The aim is to find which of 12 crystals that contain hafnium has a volume per atom of 25.37 Å³ to within 0.30 Å³. Candidates are taken one at a time and calculated with r2SCAN+D3(BJ) in VASP 6.6.1. For every candidate we already know the mean atomic mass, as listed below.

| candidate | mean atomic mass (u) |
|---|---|
| ZrHf2Te3Se2S (Cm) | 113.4 |
| HfNbTe4 (P2/m) | 130.3 |
| HfPtSnS6 (Cm) | 76.1 |
| ZrHf3Se8 (C2/m) | 104.9 |
| HfTeSe (P6_3mc) | 128.4 |
| Hf2Sn2Se5S3 (Cm) | 90.5 |
| HfPtTeSe3 (Pm) | 123.0 |
| HfMo2O8 (C2/m) | 45.3 |
| HfTeSe (P2_1/m) | 128.4 |
| Hf2SeS3 (Imm2) | 88.7 |
| Hf2TeSe3 (P-3m1) | 120.2 |
| HfSnTe4 (P2/m) | 134.6 |

For crystals that contain hafnium, earlier calculations show that the volume per atom is mostly larger where the mean atomic mass is higher. We made use of this trend when choosing candidates. Our first candidate, HfSnTe4, gives a volume per atom of 32.27 Å³. Too high, so we move to a lower mean atomic mass. The candidate Hf2Sn2Se5S3 has 90.5 u and gives 24.79 Å³. To bring the value up, we take ZrHf3Se8, which has a higher mean atomic mass (104.9 u). This gives 25.19 Å³. Since this crystal meets the target, we stop here.